Aim: find the biaxial strain in the (100) plane at which the mean nearest-neighbour distance of SnSiO4 (Cmmm) reaches 1.8582 Å, within 0.0007 Å. Calculations with PBE in SIESTA answer this. Calculations can be done at -1.6, -0.8, 0, +0.8 and +1.6 % and at no other setting.

Run 1 is at +0.8 %. It gives 1.8654 Å.

Result so far: too high. From physics, stretching a crystal usually moves its atoms apart. The search therefore continues with −0.8 %, which gives 1.8579 Å.

The result is close enough to the target. No further run is needed.